## Finding the biaxial strain in the (001) plane at which WMo3O12 (Pm) reaches the wanted band gap

You want to know what biaxial strain in the (001) plane brings the band gap of WMo3O12 (Pm) to 1.34 eV, give or take 0.02 eV. I find out with rev-vdW-DF2 in Quantum ESPRESSO 7.5. I can run the calculations at -0.75, 0, +0.75 and +1.5 % and at no other settings.

The first run, at +0.75 %, gives 1.46 eV. Too high so far, and one point does not show which way to move. A second run at 0 % gives 1.34 eV. That result is close enough to 1.34 eV, and the search ends after two runs.